Let's find the thickness of a film with (11-20) faces at which the mean nearest-neighbour distance of TaNbN2 (P-6m2) hits 2.0705 Å, within 0.0040 Å. We use VASP with PBE for each run. Keep in mind that runs are possible only at 4.5, 6, 7.4 and 8.9 Å, and at no other setting.

The first run is at 8.9 Å, and it gives 2.1169 Å.

Since the first run sat at one end of the range and its value was already too high, there is only one direction left to go. So we move to 6 Å, which gives 2.0696 Å.

That falls within the tolerance, so we are done.